For GeC (zinc blende), the biaxial strain in the (001) plane is varied until the band gap comes to 2.062 eV within 0.030 eV. Method: G0W0@PBE, program: VASP 6.6.1. Relaxation of the structures had been done with PBEsol in advance. The available settings are limited to 0, +1, +2 and +3 %.

At +2 %, 1.882 eV is obtained. Below target. To learn the direction, +1 % is tried next: 2.070 eV. Result accepted: +1 % gives 2.070 eV, after two runs in all. Interpolation between the runs puts the exact value of 2.062 eV at about +1.04 %.